The task is to find, among 13 crystals that contain zirconium, one with a formation energy of -1.891 eV/atom, give or take 0.100 eV/atom. Candidates are calculated one by one with PBEsol in SIESTA 5.4.2. Each candidate comes with a known mean atomic mass, listed here:

| candidate | mean atomic mass (u) |
|---|---|
| Zr2SN2 (P-3m1) | 48.5 |
| ZrCo6Si2Sn4 (P-6m2) | 75.1 |
| ZrTi3Si8 (Pmm2) | 38.3 |
| ZrZn3 (P6_3/mmc) | 71.8 |
| ZrNb2 (I4/mmm) | 92.3 |
| ZrHfCO (R3m) | 74.4 |
| ZrPtSi (Pnma) | 104.8 |
| ZrRuPb2O6 (I4/m) | 70.3 |
| Zr2N (rutile) | 65.5 |
| Sr2ZrOsO6 (P4/mmm) | 55.3 |
| Zr3TiO8 (C222) | 37.5 |
| Zr2TiSnO8 (C222) | 39.8 |
| ZrHfN2 (P6_3/mmc) | 74.4 |

Among crystals that contain zirconium, a higher mean atomic mass has usually gone hand in hand with a higher formation energy. That pattern steers the search.

Beginning with Zr2SN2, we obtain a formation energy of -2.090 eV/atom. That is too low, so the next candidate should have a higher mean atomic mass: Sr2ZrOsO6, with 55.3 u. It gives -2.697 eV/atom. Sr2ZrOsO6 goes the wrong way, which shows that the mean atomic mass alone does not decide the outcome. The search continues. To bring the value up, the next choice has a higher mean atomic mass: ZrRuPb2O6, at 70.3 u, giving -1.841 eV/atom. This is the crystal being sought, so the search ends here.